Using the unnamed code with r2SCAN, we looked for the biaxial strain in the (110) plane at which LuRu3C (Pm-3m) attains a density of 11.58 g/cm³, accepting results within 0.04 g/cm³. Runs are available at -2.4, -1.2, 0, +1.2 and +2.4 % and at no other settings.

Our first calculation was done at 0 %. It yields 11.76 g/cm³.

The value so far is too high. Since stretching a crystal usually lowers its density, the next run moved to +1.2 %, which gave 11.58 g/cm³. The result falls within the tolerance, so this setting is the one we keep.